Selection by minimum direct gap from crystals of space group R3m

Candidates are taken from 11 crystals of space group R3m and calculated one by one with GPAW 26.7.0 at the LDA level, until one has a minimum direct gap within 0.070 eV of 0.455 eV. All structures had been relaxed beforehand using PBE. Known values of mean atomic mass for all candidates:

| candidate | mean atomic mass (u) |
|---|---|
| HfSiC2 | 57.6 |
| B2PN | 16.7 |
| GeSnTeS | 87.8 |
| Cd2SeS | 84.0 |
| TiSiC2 | 25.0 |
| SiC3 | 16.0 |
| ZrSiC2 | 35.8 |
| AlBSbAs | 58.6 |
| AlIn3AsP3 | 67.4 |
| AlInO3 | 38.0 |
| GaAlAs2 | 61.6 |

Trend used for selection, valid for crystals of space group R3m: a higher mean atomic mass usually goes with a smaller minimum direct gap, according to earlier results.

First calculated: SiC3, with a minimum direct gap of 3.053 eV. The value is too high. GeSnTeS, whose mean atomic mass is higher at 87.8 u, is calculated next and gives 0.414 eV. This crystal is the one that was looked for.